Among 9 crystals that contain oxygen, we look for a band gap of 2.432 eV within 0.060 eV, computing each candidate with optB86b-vdW+U in VASP 6.6.1. The structures come from a prior relaxation with r2SCAN.

The mean atomic mass is already known for every candidate. The table lists it:

```
candidate           mean atomic mass (u)
Mg2ZnO3 (P-6m2)                       27
TaVO5 (Cmcm)                          45
TiWO5 (Pm)                            45
TaSbO5 (Cmcm)                         55
Mg2ZnO3 (P-3m1)                       27
Mg2ZnO3 (P6_3/mmc)                    27
TiMnO3 (R3c)                          30
TiWO4 (I-4m2)                         49
TaNbO5 (Cmcm)                         51
```

Among crystals that contain oxygen, a higher mean atomic mass has mostly gone together with a smaller band gap in earlier results, and the search makes use of this.

Candidate one is TiWO5, which yields 1.379 eV.

Too low. Next comes TiMnO3, with a lower mean atomic mass of 30 u. We obtain 2.461 eV.

This crystal matches the target of 2.432 eV, and the search stops after two runs.